# Matching a target volume per atom within crystals of space group P4/mmm that contain oxygen

Which of 13 crystals of space group P4/mmm that contain oxygen has a volume per atom of 9.176 Å³, within 0.200 Å³? You calculate the volume per atom for one candidate at a time with PBEsol in VASP. For each candidate you already know the mean atomic mass, as listed here.

| candidate | mean atomic mass (u) |
|---|---|
| BaAl2SnO6 | 40.60 |
| Ba2MnCoO6 | 48.45 |
| Ce3ZrO8 | 53.30 |
| Li2HfVO4 | 38.41 |
| HfTiCO | 63.59 |
| NaLaTa2O7 | 57.80 |
| Sr2GePbO6 | 55.11 |
| Sr2TiSnO6 | 43.78 |
| La2ScRuO6 | 51.98 |
| ScNbPb2O6 | 64.83 |
| Ba3HfNb2O9 | 61.35 |
| BaSr2PbO | 107.15 |
| Sr2ZrSnO6 | 48.12 |

Past results for crystals of space group P4/mmm that contain oxygen guide the search. In these crystals a higher mean atomic mass mostly means a larger volume per atom.

The search begins with Ce3ZrO8. The calculation yields a volume per atom of 12.520 Å³. That is too high, so the next candidate has a lower mean atomic mass: BaAl2SnO6, with 40.60 u. It gives 10.739 Å³. The result lies above the target. You move to a lower mean atomic mass and pick Li2HfVO4 (38.41 u), which yields 9.139 Å³. The value is close enough to 9.176 Å³, so this crystal is the answer.